The aim is to find the share of Al replaced by Nb at which the lattice parameter a of AlRu (CsCl type) reaches 3.014 Å, within 0.002 Å. Calculations with PBE in VASP answer this. The search is restricted to 0, 6.25, 12.5 and 25 %, since runs are possible at these settings alone.

The search begins at 12.5 %, which gives 3.026 Å. The result lies above the target. To find the direction, a second run follows at 6.25 %, giving 3.015 Å. The target was 3.014 Å, and this result lies within the tolerance. The search therefore ends.